Which biaxial strain in the (001) plane puts the density of CdSnSb2 (I-42d) at 5.616 g/cm³, within 0.007 g/cm³? Calculations with r2SCAN in VASP settle it. Runs are only available at -1.5, -0.75, 0, +0.75 and +1.5 %.

Starting at +0.75 %: 5.594 g/cm³. The value is too low, and since stretching a crystal usually lowers its density, the next run uses -0.75 %. It gives 5.665 g/cm³.

A straight line through the last two runs reaches the target at about +0.29 %. The nearest available setting is 0 %, which gives 5.629 g/cm³. 0 % and +0.75 % sit next to each other and their results straddle 5.616 g/cm³, but both fall outside the tolerance. The nearer one is 0 %, at 5.629 g/cm³. A linear estimate between them gives roughly +0.28 %.

Every run above is in the table below, in the order it was made.

```
strain (%)  density (g/cm³)
0.75                  5.594
-0.75                 5.665
0                     5.629
```